The search covers 9 crystals of space group R3m. Goal: an effective hole mass of 0.954 mₑ, within 0.030 mₑ. Each candidate is run separately with PBE+D3(BJ) in VASP. The band gap of every candidate is known from earlier calculations and listed below.

<table>
<tr><th>candidate</th><th>band gap (eV)</th></tr>
<tr><td>Sc4SbAs3Te4Se8</td><td>0.318</td></tr>
<tr><td>Ga2PBr</td><td>1.229</td></tr>
<tr><td>Al4TeSeS2</td><td>0.325</td></tr>
<tr><td>BiSbTeSeS</td><td>0.732</td></tr>
<tr><td>Bi2Sb2Se3S3</td><td>0.324</td></tr>
<tr><td>Bi2Te2Se</td><td>0.371</td></tr>
<tr><td>Cd2PbI6</td><td>1.874</td></tr>
<tr><td>LiInH2F2</td><td>2.105</td></tr>
<tr><td>SbAsTe2S</td><td>0.310</td></tr>
</table>

In earlier results on crystals of space group R3m, band gaps and effective hole masses mostly rise together: a larger band gap, a larger effective hole mass. That guides the choice.

1. Starting with Bi2Te2Se gives 0.098 mₑ.
2. The last result is below the target, so the search moves to a larger band gap. Cd2PbI6, with 1.874 eV, gives 1.153 mₑ.
3. The last result is above the target, so the search moves to a smaller band gap. Ga2PBr, with 1.229 eV, gives 0.571 mₑ.

The search ends without a match. Judging by the results so far and the rule behind the search, the wanted crystal should have a band gap between 1.229 eV and 1.874 eV. None of the untried candidates falls in that range. The closest result was that of Cd2PbI6, at 1.153 mₑ.